Among 11 crystals that contain strontium, one with a bulk modulus of 126 GPa is sought, within 4 GPa. The bulk modulus comes from MACE-MPA-0+D3(BJ) runs in MACE, one candidate after the other. Known values of the formation energy, from earlier calculations:

```json
[
  {"candidate": "SrCaOsH6", "structure": "F-43m", "formation energy (eV/atom)": -0.68},
  {"candidate": "Sr3HfSnO7", "structure": "I4mm", "formation energy (eV/atom)": -3.05},
  {"candidate": "Sr2ZrTiO6", "structure": "Amm2", "formation energy (eV/atom)": -3.39},
  {"candidate": "BaSrHf2O6", "structure": "Cmcm", "formation energy (eV/atom)": -3.62},
  {"candidate": "Ba2Sr2ZrHf3O12", "structure": "P-1", "formation energy (eV/atom)": -3.58},
  {"candidate": "Ba2SrSn3O9", "structure": "Cmmm", "formation energy (eV/atom)": -2.46},
  {"candidate": "Sr2InSbO6", "structure": "P4/mmm", "formation energy (eV/atom)": -2.32},
  {"candidate": "SrCaLi8B4O12", "structure": "P2/m", "formation energy (eV/atom)": -2.64},
  {"candidate": "SrTi2PbO6", "structure": "Fm-3m", "formation energy (eV/atom)": -2.95},
  {"candidate": "SrCa2Te3", "structure": "P-3m1", "formation energy (eV/atom)": -1.72},
  {"candidate": "SrCa2O3", "structure": "Immm", "formation energy (eV/atom)": -2.96}
]
```

Earlier results for crystals that contain strontium show that those with a higher formation energy mostly have a lower bulk modulus. This guides the choice of candidate.

First: BaSrHf2O6. Result: 161 GPa. The result exceeds the target, so a crystal with a higher formation energy follows. SrTi2PbO6, with -2.95 eV/atom, gives 182 GPa. The result for SrTi2PbO6 moved away from the target, against the rule of thumb. So the formation energy is not all that counts. The search continues. Since the value is too high, SrCa2Te3 is tried next for its higher formation energy of -1.72 eV/atom. It gives 38 GPa. Linear estimate: a formation energy of about -2.47 eV/atom. Nearest remaining candidate: Ba2SrSn3O9, at -2.46 eV/atom. Result: 142 GPa. A straight line through the last two results puts the target at a formation energy of about -2.35 eV/atom. Sr2InSbO6 comes nearest among those left, at -2.32 eV/atom, and gives 125 GPa. A match. Search finished after five runs.